### A crystal with a set density among crystals of space group C2/m

Target: a density of 3.00 g/cm³, within 0.10 g/cm³. Candidates: 11 crystals of space group C2/m. Method: Tersoff in LAMMPS, one candidate per run. The table lists the known mean atomic mass of each candidate.

| candidate | mean atomic mass (u) |
|---|---|
| Si7Ge | 34 |
| SiGe7 | 67 |
| Ge | 73 |
| Si | 28 |
| Si7C | 26 |
| SiGe | 50 |
| Si3Ge | 39 |
| Si4Ge | 37 |
| SiGe2 | 58 |
| SiGe4 | 64 |
| Si2C | 23 |

For crystals of space group C2/m, earlier results show mean atomic mass and density mostly rising together. A higher mean atomic mass therefore points to a higher density. The first run, on SiGe7, yields 5.00 g/cm³. This is too high, so the next candidate has a lower mean atomic mass: Si7Ge, at 34 u. It gives 2.75 g/cm³. Since the result lies below the target, Si3Ge comes next, with a higher mean atomic mass of 39 u. Its value is 3.16 g/cm³. Linear estimate: a mean atomic mass of about 37 u. Nearest remaining candidate: Si4Ge, at 37 u, giving 2.99 g/cm³. With this result, the crystal sought is found after four runs.